A crystal with a Fermi velocity of 10.0 ×10⁵ m/s (tolerance 0.2 ×10⁵ m/s) is sought among 10 crystals that contain platinum. Each candidate is calculated in turn, using PBEsol in VASP. The volume per atom of each candidate, taken from earlier calculations, is listed below.

```
candidate  structure  volume per atom (Å³)
PdPt3           Cmmm                 14.86
BaInPt         P-6m2                 28.82
MnAlAgPt       F-43m                 14.78
CuAgPtSn       F-43m                 16.00
ZnPtSeO          R3m                 14.83
Cu3Pt         I4/mmm                 12.37
Ni3Pt           R-3m                 11.88
MnNiPt          P3m1                 13.09
Fe2PdPt       I4/mmm                 13.28
FeCoNiPt        Pmm2                 11.94
```

Earlier results for crystals that contain platinum show that those with a larger volume per atom mostly have a higher Fermi velocity. This trend, which holds for crystals that contain platinum, was used to guide the choice. First run, FeCoNiPt: Fermi velocity 2.8 ×10⁵ m/s. Below target, hence a candidate with a larger volume per atom: CuAgPtSn (volume per atom 16.00 Å³) gives 10.0 ×10⁵ m/s. This crystal is the one sought, and the search ends here.